Calculations with PBEsol, carried out in Quantum ESPRESSO, are used to find the share of Si replaced by Sn at which Si (diamond) has a volume per atom of 27.134 Å³, to within 0.800 Å³. At settings other than 0, 37.5, 62.5, 87.5 and 100 %, no runs could be done.

The search begins at 37.5 %, where the result is 25.029 Å³. Being too low, the result calls for a change of setting whose direction is not yet known. The run at 0 % gives 20.026 Å³.

A straight line through the last two runs reaches the target at about 53 %. The nearest available setting is 62.5 %, which gives 28.817 Å³. Of the two neighbouring settings 37.5 % and 62.5 %, whose results bracket the target of 27.134 Å³, neither lies within the tolerance. The best available value is 28.817 Å³, obtained at 62.5 %. A linear interpolation places the target at about 51 %.